**Crystals that contain arsenic screened for a target maximum zone-centre phonon frequency without LO shift**

Calculations with GFN1-xTB in tblite are used to identify which of 8 crystals that contain arsenic has a maximum zone-centre phonon frequency without LO shift of 1006.7 cm⁻¹, to within 5.0 cm⁻¹. They are done one candidate at a time.

The following table gives the volume per atom of the candidates, as obtained in earlier calculations.

| candidate | structure | volume per atom (Å³) |
|---|---|---|
| AlIn4AsP4 | Imm2 | 25.54 |
| AlB6As3N4 | Cm | 9.53 |
| In6SbAs2P3 | P31m | 28.10 |
| Al7SbAs2P4 | Cm | 21.82 |
| Al4SbAsP2 | P-42m | 22.21 |
| AlGa3InAs5 | R3m | 23.76 |
| In4As2PN | P-42m | 24.40 |
| Al4SbAs2P | P3m1 | 22.38 |

Since earlier results for crystals that contain arsenic show that a larger volume per atom mostly comes with a lower maximum zone-centre phonon frequency without LO shift, the candidates are chosen with this in mind.

For In4As2PN, taken first, the result is 375.7 cm⁻¹. The value is below the target, which points to a smaller volume per atom. Accordingly, Al7SbAs2P4 (volume per atom 21.82 Å³) is calculated and gives 434.5 cm⁻¹. This is too low, so a crystal with a smaller volume per atom is chosen next: AlB6As3N4, with a volume per atom of 9.53 Å³. It gives 1008.4 cm⁻¹. This crystal is therefore the one that was sought, and the search ends here.